Screening crystals of space group P31m for a target minimum optical phonon frequency

To find which of 11 crystals of space group P31m had a minimum optical phonon frequency of 92.62 cm⁻¹ (tolerance 4.00 cm⁻¹), I calculated the minimum optical phonon frequency candidate by candidate using UPET 0.3.1 with PET-OMat-S+D3(BJ).

The table below lists the bulk modulus of each candidate, taken from earlier calculations.

```
candidate    bulk modulus (GPa)
ScIn5N6                   129.1
Hg6TeS5                    51.5
AlGa3In2N6                158.9
In6As5N                    59.8
Cd6TeS5                    54.3
Sn3Se5S                    38.6
MgZn3Be2Se6                65.2
Cd6Te5Se                   40.7
MgZn3Hg2Se6                53.7
In5BN6                    146.2
Sc2Al3InN6                158.5
```

For crystals of space group P31m, a higher bulk modulus had mostly gone with a higher minimum optical phonon frequency in earlier results. I chose candidates with that in mind.

The search began with MgZn3Hg2Se6, for which I got 29.68 cm⁻¹. The result was below the target, so the next candidate needed a higher bulk modulus. I chose ScIn5N6 (129.1 GPa), which gave 94.40 cm⁻¹. With this crystal inside the tolerance, the search was complete after two runs.